**Candidate selection for a required ionisation energy among films with (11-20) faces**

We require a crystal, from 11 films with (11-20) faces, whose ionisation energy is 6.12 eV (tolerance 0.07 eV). Each candidate is calculated in turn with GPAW 26.7.0 at the LDA level. For each candidate, the band gap from previous calculations is tabulated below.

| candidate | crystal structure | film | band gap (eV) |
|---|---|---|---|
| Si(11-20) | P6_3/mmc | 7.6 Å, H-capped | 1.6 |
| Zn4SeS3(11-20) | P3m1 | 9.5 Å | 2.3 |
| MgSnO3(11-20) | R-3 | 10.5 Å | 1.4 |
| SiGe2Sn(11-20) | P3m1 | 4.1 Å, H-capped | 2.5 |
| MgCdS2(11-20) | P3m1 | 6.0 Å | 2.5 |
| SnPbTe2(11-20) | R-3m | 4.5 Å | 0.7 |
| TlBiTeSe(11-20) | R3m | 8.7 Å | 0.7 |
| MgZnSe2(11-20) | R3m | 4.0 Å | 2.7 |
| CdPbTeSe(11-20) | R3m | 8.5 Å | 0.8 |
| GeSn(11-20) | R-3m | 8.5 Å, H-capped | 0.5 |
| Sn2AsI(11-20) | R-3m | 4.2 Å | 0.7 |

The selection draws on earlier results for films with (11-20) faces, in which a larger band gap has mostly been accompanied by a higher ionisation energy. The first candidate is CdPbTeSe(11-20), with an ionisation energy of 4.93 eV. This is below the target, so a crystal with a larger band gap was chosen next: Zn4SeS3(11-20), whose band gap is 2.3 eV. It gives 6.09 eV. That matches the target of 6.12 eV, so this is the crystal being looked for.